This entry records the search for a crystal, among 10 crystals that contain oxygen, with a density of 2.553 g/cm³, within 0.200 g/cm³. The density is calculated with PBEsol in Quantum ESPRESSO, one candidate at a time.

The mean atomic mass of each candidate is already known and is listed below.

```
candidate	mean atomic mass (u)
SnSiO4 (Pmma)	35
KHf2AlO6 (P4/mmm)	52
MgHfO3 (R32)	50
Mg2Mn3O8 (C2/m)	26
Sr2IrS2O2 (I4/mmm)	66
SrTi2PbO6 (Amm2)	49
MgZn2CdO4 (Amm2)	41
Ba2SO (Pmma)	81
ZrSi3O8 (C2)	25
Ba2ZrHfO6 (Fm-3m)	64
```

For crystals that contain oxygen, previous results show a tendency for the density to be higher where the mean atomic mass is higher. This is used to guide the search.

The search begins with MgHfO3, for which the calculated density is 7.342 g/cm³.

With the value too high, Mg2Mn3O8 is chosen next for its lower mean atomic mass of 26 u. The calculation returns 4.356 g/cm³.

Too high, so ZrSi3O8 is tried next, with a lower mean atomic mass of 25 u. Its result is 2.358 g/cm³.

The result is within the tolerance, and the search ends with this crystal.